Which of 12 crystals that contain nitrogen has an effective electron mass of 0.26 mₑ, within 0.02 mₑ? The effective electron mass is calculated for one candidate at a time, with PBE in VASP.

The table below shows the band gap for each candidate. The values come from earlier calculations.

```
candidate,structure,band gap (eV)
SiGe4SnN8,Pm,1.695
Al4Ga2As4PN,C222,0.309
YAl2InN4,Pm,1.065
AlIn2BN4,I-42m,0.793
Sc4InN5,Immm,0.603
YSc2AlN4,P4mm,0.426
ScAlIn2N4,Pm,1.157
Sc2AlIn3N6,P2/m,0.768
YAl2Ga4InN8,Cm,1.623
AlBN2,P-6m2,2.700
HfTiN2O,Cc,1.770
AlB5N6,P31m,5.155
```

Among crystals that contain nitrogen, a larger band gap mostly goes with a larger effective electron mass. This follows from earlier results and guides the search.

The search begins with AlIn2BN4. Its effective electron mass is 0.14 mₑ.

This is too low, so the next candidate has a larger band gap: YAl2InN4, with 1.065 eV. It gives 0.21 mₑ.

Too low. A crystal with a larger band gap is next. ScAlIn2N4 has 1.157 eV and gives 0.19 mₑ.

This goes against the rule of thumb. ScAlIn2N4 moved the result away from the target, so other factors besides the band gap matter. The search continues. Since the value is too low, we move to a larger band gap. The candidate is YAl2Ga4InN8 (1.623 eV), which gives 0.20 mₑ.

The result is below the target. The next choice is HfTiN2O, with a larger band gap of 1.770 eV. It gives 1.63 mₑ.

The result is above the target. The next choice is SiGe4SnN8, with a smaller band gap of 1.695 eV. It gives 0.25 mₑ.

The value fits the target within the tolerance. The search ends after six runs.